This search goes through 11 crystals that contain carbon for a Debye temperature of 490.8 K, within 20.0 K. PET-OMat-S calculations in UPET treat one candidate at a time.

The table lists the known mean atomic mass for each candidate.

| candidate | mean atomic mass (u) |
|---|---|
| HfTa4NbC4 (C2/m) | 104 |
| ZrHf2TiC2N2 (P3m1) | 69 |
| TiTaVC3 (I4mm) | 53 |
| Ta2SiC (R-3m) | 100 |
| TaSiC2 (R3m) | 58 |
| Ta2WMoC4 (Amm2) | 86 |
| Cr3Al2WC2 (P3m1) | 52 |
| TaCr2CN2 (P3m1) | 54 |
| TaCr3CN3 (P3m1) | 49 |
| Si8SnC3 (Cm) | 32 |
| NiPd5C2 (C2) | 77 |

Earlier results for crystals that contain carbon show that those with a higher mean atomic mass mostly have a lower Debye temperature. This guides the choice of candidate.

For Ta2SiC, the first candidate, the Debye temperature comes out as 229.3 K. The last result is too low. A lower mean atomic mass points to TaSiC2 (58 u), which gives 483.9 K. This crystal meets the target of 490.8 K, and the search ends after two runs.